Finding a given change in volume per atom among bismuth-doped crystals

The aim is to identify, among 10 bismuth-doped crystals, a crystal with a change in volume per atom of 1.0 % within 0.1 %, calculating the change in volume per atom of one candidate after another with PBEsol in the unnamed plane-wave code.

Earlier calculations have already provided the distance to the site's neighbours of every candidate, summarised in the table that follows.

```
candidate	crystal structure	defect	mean distance to neighbours (Å)
HfTi3O8	Cm	Bi-doped, cell of 36 atoms	2.18
CrReO4	P-43m	Bi-doped, cell of 48 atoms	2.38
La2Sb	I4/mmm	Bi-doped, cell of 30 atoms	3.38
Ag2GeS3	Cmc2_1	Bi-doped, cell of 36 atoms	2.64
GaCuSe2	I-42d	Bi-doped, cell of 32 atoms	2.62
Pb2SeS	R-3m	Bi-doped, cell of 28 atoms	2.91
Cu3SbS4	I-42m	Bi-doped, cell of 32 atoms	2.61
ZnCr2Se2O2	Cm	Bi-doped, cell of 28 atoms	2.75
TaGe2	P6_222	Bi-doped, cell of 27 atoms	2.89
Na3Sn	I4/mmm	Bi-doped, cell of 32 atoms	3.39
```

Within bismuth-doped crystals, previous results suggest that a larger distance to the site's neighbours usually comes with a smaller change in volume per atom, so the distance to the site's neighbours serves as a guide. The crystal Bi-doped Pb2SeS comes first, and its change in volume per atom turns out to be −0.2 %. That is too low, so a crystal with a smaller distance to the site's neighbours is chosen next: Bi-doped Cu3SbS4, whose distance to the site's neighbours is 2.61 Å. It gives 1.0 %. The result lies within the allowed deviation from the target, and this crystal ends the search.